At which share of Zn replaced by Mg does the band gap of ZnCl2 (Pna2_1) reach 5.02 eV, within 0.06 eV? Calculations with r2SCAN in VASP 6.6.1 answer this. Calculations are available only at the following settings: 0, 25, 50, 75 and 100 %.

We start at 100 % and obtain 5.97 eV. Starting at an extreme setting gave a value above the target. The remaining candidates therefore all lie on one side, and 75 % is tried next. The result is 5.61 eV. A straight line through the last two runs reaches the target at about 34 %. The nearest available setting is 25 %, which gives 4.98 eV. The search is complete, since the result now meets the target of 5.02 eV within the tolerance. It used three runs.